Calculations with PET-MAD-S 1.6 in UPET 0.3.1 are used to find the pressure at which Al2SbP (P3m1) attains a mean nearest-neighbour distance of 2.4484 Å, to within 0.0010 Å. Runs can be carried out at 0, 0.5, 1 and 2 GPa, and at no other setting.

The opening run is made at 0 GPa and gives 2.4606 Å. It is known that pressure usually brings the atoms closer together. As the result so far is too high, the search moves to 0.5 GPa, where the value is 2.4545 Å.

The last two runs, joined by a straight line, point to roughly 1.00 GPa. At 1 GPa, the closest setting that can be used, the result is 2.4486 Å. The target of 2.4484 Å is thereby met within the tolerance, and the search ends after three runs.